The question here is simple: which biaxial strain in the (001) plane gives SiGeSn2 (Pmm2) a mean nearest-neighbour distance of 2.566 Å, to within 0.002 Å? We answer it step by step with PBEsol calculations in VASP 6.6.1. Only the following settings are available for the runs: -1.5, 0, +1.5 and +3 %.

At +3 %, the first run comes out at 2.582 Å. With the value currently too high, we can use the fact that stretching a crystal usually moves its atoms apart. This points us to 0 %, which gives 2.549 Å. The last two runs define a straight line, which crosses the target near +1.5 %. The closest setting on offer is +1.5 %. It gives 2.566 Å. That is close enough to the target of 2.566 Å, and we can stop.